Which of 10 crystals that contain tellurium has a band gap of 0.697 eV, within 0.030 eV? The band gap is calculated for one candidate at a time with PBE in VASP. The table below gives the formation energy of each candidate, taken from earlier calculations.

\begin{tabular}{lrr}
\hline
candidate & structure & formation energy (eV/atom) \\
\hline
Zn2CoTe3 & Imm2 & -0.21 \\
Mg2Cd2Te3Se & R3m & -0.71 \\
AgPTe3 & C2/m & 0.09 \\
Cd5HgTe6 & P3m1 & -0.40 \\
Ta4InTe4Se4 & F-43m & -0.54 \\
TlBiTe2 & R-3m & -0.31 \\
MgBeTe4 & P2\_1/c & -0.27 \\
Pb12TeSeS10 & C2/m & -0.52 \\
SrLi3GaTe4 & P-43m & -0.74 \\
Ge2BiSb3Te8 & R3m & 0.00 \\
\hline
\end{tabular}

The candidates are crystals that contain tellurium. In earlier results for such crystals, a higher formation energy mostly went with a smaller band gap. This rule guides the search. The first candidate is MgBeTe4. Its band gap comes out at 0.535 eV. The result is below the target, so a crystal with a lower formation energy comes next. This is Cd5HgTe6, with -0.40 eV/atom. Its result is 0.212 eV. Cd5HgTe6 moved the result the wrong way despite its formation energy. The formation energy does not decide everything. The search continues. Since the result is below the target, I picked Mg2Cd2Te3Se, whose formation energy is lower, at -0.71 eV/atom. It came out at 0.717 eV. This crystal meets the target of 0.697 eV. The search stops here.